This search looks for the pressure that gives ScNiO3 (P4mm) a change in volume per atom of −2.675 %. The tolerance is 0.200 %. Each run uses PBEsol in VASP. The search is limited to 1.5, 3, 4.5 and 6 GPa. Runs cannot be made at any other setting.

The search starts at 3 GPa. The result is −2.167 %. That is too high. The direction is not yet known. A second run goes at 6 GPa. It gives −4.074 %. A straight line through the last two runs reaches the target at about 3.8 GPa. The nearest available setting is 4.5 GPa. It gives −3.147 %. No setting meets the target. Its value, −2.675 %, falls between the results for 3 GPa and 4.5 GPa. These two settings are neighbours. Both miss by more than the tolerance. 4.5 GPa comes closest, with −3.147 %. Linear interpolation puts the target at about 3.8 GPa.